From a pool of 14 crystals of three elements, one candidate at a time is calculated with CHGNet 0.3.0+D3(BJ) in the chgnet package, with the goal of finding a maximum zone-centre phonon frequency without LO shift of 190.0 cm⁻¹ to within 20.0 cm⁻¹.

For each candidate, the mean nearest-neighbour distance is already available from earlier calculations and is reported below.

```
candidate	structure	mean nearest-neighbour distance (Å)
KYS2	R-3m	2.8516
Mg2PbN2	P-3m1	2.2279
BiSbTe3	R3m	3.0568
ZnCdTe2	P3m1	2.6862
HfSnO4	Cmmm	2.0751
PaBr3O	C2/m	2.5299
SrMg2N2	P-3m1	2.2619
Cd2SeS	P-4m2	2.5675
BaTiO3	R3m	2.0648
Sc2AlN3	P-3m1	2.1460
In6As5N	P31m	2.4480
CdZnS2	P3m1	2.3741
MoSeS	P-6m2	2.4715
Ca3SnO	Pm-3m	2.5990
```

In the case of crystals of three elements, earlier work shows that a larger mean nearest-neighbour distance is largely associated with a lower maximum zone-centre phonon frequency without LO shift, and the search is steered accordingly.

1. Mg2PbN2 is calculated first and gives 444.4 cm⁻¹.
2. With the value too high, a larger mean nearest-neighbour distance is sought, and Ca3SnO (2.5990 Å) is selected. It returns 189.8 cm⁻¹.

After two runs, Ca3SnO is found to give 189.8 cm⁻¹, within tolerance of the target.